# Search among crystals of space group Cmmm for a target maximum zone-centre phonon frequency without LO shift

Sought: one of 12 crystals of space group Cmmm with a maximum zone-centre phonon frequency without LO shift of 879 cm⁻¹, within 20 cm⁻¹. Candidates are calculated one at a time with r2SCAN in VASP 6.6.1. The volume per atom of each candidate, known from earlier calculations, is listed below.

```
candidate   volume per atom (Å³)
Al3Ni5                      11.3
TiMo                        15.9
Hf3TiO8                     10.3
GaMoO4                      10.5
AlWS4                       19.0
Al3Pt5                      14.6
AlWO4                        9.9
Al3Pd5                      14.3
ZrTaCo4Si4                  12.9
TaMo                        16.7
WMo                         15.8
Ti2AlGa                     15.7
```

Within crystals of space group Cmmm, earlier results show volume per atom and maximum zone-centre phonon frequency without LO shift mostly moving in opposite directions, a larger volume per atom with a lower maximum zone-centre phonon frequency without LO shift. This guides the search.

The search starts with AlWS4, which gives 443 cm⁻¹. The value falls short of the target, so the next candidate has a smaller volume per atom. ZrTaCo4Si4, at 12.9 Å³, gives 550 cm⁻¹. The value lies below the target, so AlWO4 is chosen for its smaller volume per atom, 9.9 Å³. It yields 891 cm⁻¹. That is close enough to the target, and this crystal is the one looked for.